The task is to find, among 11 crystals of two elements, one with a maximum zone-centre phonon frequency without LO shift of 488.9 cm⁻¹, to within 10.0 cm⁻¹. Each candidate is calculated separately with TPSS in VASP 6.6.1.

Before the search begins, the mean atomic mass is already available for every candidate, as shown below.

| candidate | structure | mean atomic mass (u) |
|---|---|---|
| MgAg | CsCl type | 66.1 |
| Hg2Sn | antifluorite | 173.3 |
| NiGe | CsCl type | 65.7 |
| LaSb | rock salt | 130.3 |
| CrSi2 | P6_422 | 36.1 |
| Mg2Ge | antifluorite | 40.4 |
| GaAs | zinc blende | 72.3 |
| PbSe | rock salt | 143.1 |
| TiSi | Cmmm | 38.0 |
| Mg2Sn | antifluorite | 55.8 |
| AlAs | wurtzite | 51.0 |

To choose among the candidates, we use what earlier results for crystals of two elements show: a higher mean atomic mass mostly comes with a lower maximum zone-centre phonon frequency without LO shift. The search starts with PbSe, which gives 54.3 cm⁻¹. Because this is too low, we try TiSi, which has a lower mean atomic mass (38.0 u), and obtain 371.7 cm⁻¹. The value is too low. A lower mean atomic mass should help, so CrSi2 (36.1 u) is next. Its result is 488.5 cm⁻¹. That is within the tolerance of the target, and this crystal is the one we wanted.